The task is to find out at which thickness of a film with (10-10) faces the density of states near the Fermi level of Hf (hcp) equals 1.28 states/eV per atom, within 0.03 states/eV per atom, using calculations with r2SCAN in GPAW 26.7.0. Only the settings 5.5, 10.9, 16.4 and 21.9 Å can be used for the runs, so we have to pick from this list.

The first run, at 16.4 Å, gives 1.01 states/eV per atom. This value is below the target. With only one run, we cannot yet tell which direction helps, so we try 10.9 Å next and get 1.28 states/eV per atom. Good, that lies within the tolerance of the target value. The search ends here.